The target here is a density of 7.16 g/cm³ for WS2 (P6_3/mmc), accepted within 0.02 g/cm³. Runs at different values of the biaxial strain in the (0001) plane are calculated with optB88-vdW in CP2K until one meets it. No run can be made at settings other than 0, +1.2, +2.4 and +3.6 %.

A first run is made at +1.2 %. It gives 7.30 g/cm³. Because stretching a crystal usually lowers its density, and the value so far is too high, the workflow moves to +2.4 %. This run gives 7.16 g/cm³. The search is complete after two runs, because this value is within the tolerance.